## Search over pressure for the lattice parameter a of Sb2O5 (P2_1/c)

Which pressure brings the lattice parameter a of Sb2O5 (P2_1/c) to 9.627 Å, within 0.010 Å? r2SCAN calculations in VASP 6.6.1 are made at several settings to find out. Runs are available only at 0, 2.5, 5 and 10 GPa.

A first calculation at 0 GPa yields 9.780 Å. So far the value was too high. The next setting, 5 GPa, lies on the side indicated by the fact that pressure usually shortens the lattice parameters. Its result was 9.632 Å. This is within the tolerance. The search ends after two runs.